This memo describes a search for the biaxial strain in the (100) plane at which AlGa4N5 (I-4m2) has a mean nearest-neighbour distance of 1.9485 Å, with a tolerance of 0.0010 Å. The calculations use SevenNet-l3i5 in SevenNet. Only the following settings can be evaluated: -1.5, -0.75, 0, +0.75 and +1.5 %.

The first run, at +0.75 %, gives 1.9543 Å.

The value so far is too high. Since stretching a crystal usually moves its atoms apart, the next run uses −0.75 %, which gives 1.9407 Å.

A linear estimate from the last two runs places the target near +0.11 %. The run is therefore made at 0 %, the closest available setting, and gives 1.9491 Å.

The result is close enough to the target, and the search stops after three runs.